Screening crystals that contain aluminium for a target transverse speed of sound

Using SevenNet-l3i5 in SevenNet, the transverse speed of sound is calculated for candidates from 13 crystals that contain aluminium in turn until one lies within 0.100 km/s of 3.369 km/s.

For each candidate, the mean nearest-neighbour distance from earlier calculations is given below.

```
candidate    structure  mean nearest-neighbour distance (Å)
AlGaIn2Sb4         R3m                               2.7543
Al3Te2S          P-3m1                               2.7526
AlRuBi2O6          R-3                               2.0409
Al5CuPt             Cm                               2.5933
Al2B2SbAs3          Cm                               2.2339
LuAlGa2O6           R3                               1.9546
AlGa2InS6           Cm                               2.3224
AlAsO4          P3_221                               1.7154
Ti4AlN5           R-3m                               2.0953
Al2Cu2Pt           R3m                               2.5640
ZnAl2O4         spinel                               1.9393
AlGa4SbAsP3         Cm                               2.4213
Al6GaBP8         F-43m                               2.2397
```

The candidates are crystals that contain aluminium. For such crystals that contain aluminium, earlier results link a larger mean nearest-neighbour distance with a lower transverse speed of sound in most cases. The choice relies on this link.

AlGa2InS6 is calculated first and gives 2.147 km/s. To bring the value up, LuAlGa2O6 is calculated next, with a smaller mean nearest-neighbour distance of 1.9546 Å. It yields 3.303 km/s. This crystal meets the target, which ends the search.